**Selecting from crystals of space group Cmcm by minimum direct gap**

Aim of this series: pick out, from 10 crystals of space group Cmcm, a crystal with a minimum direct gap of 6.83 eV within 0.20 eV, calculating one candidate at a time with GLLB-SC in GPAW. Before these runs, the structures had been relaxed using PBEsol. The mean atomic mass of each candidate was already known:

<table>
<tr><th>candidate</th><th>mean atomic mass (u)</th></tr>
<tr><td>BiPO4</td><td>50.7</td></tr>
<tr><td>KAuO2</td><td>67.0</td></tr>
<tr><td>NaBF4</td><td>18.3</td></tr>
<tr><td>TlCl</td><td>119.9</td></tr>
<tr><td>K2AuBi</td><td>121.0</td></tr>
<tr><td>CsAuO2</td><td>90.5</td></tr>
<tr><td>K2AuP</td><td>76.5</td></tr>
<tr><td>BaZnSO</td><td>62.7</td></tr>
<tr><td>KAgO2</td><td>44.7</td></tr>
<tr><td>SrCaTi2O6</td><td>31.9</td></tr>
</table>

Guide for the choice: in earlier results for crystals of space group Cmcm, those with a higher mean atomic mass mostly had a smaller minimum direct gap.

The first crystal calculated was CsAuO2, with a result of 3.20 eV.

To bring the value up toward the target, a lower mean atomic mass was tried: BiPO4, at 50.7 u, which gave 6.71 eV.

Its result lay within the tolerance, so this was the crystal looked for. The search ended after two runs.